At which biaxial strain in the (001) plane does the maximum atomic spin moment of Mn2CoNiP2 (Pmn2_1) come to 2.49 μB, within 0.01 μB? This question is addressed by PBEsol calculations performed with Quantum ESPRESSO 7.5. Runs are available exclusively at 0, +1.5, +3 and +4.5 %, and no intermediate settings were examined.

The search begins at 0 %, where the value is 2.38 μB.

Because the first run, performed at the limiting setting, fell short of the target, the search is confined to one side, and +3 % is evaluated next, yielding 2.49 μB. The target is reproduced within the tolerance, and the search terminates at this point.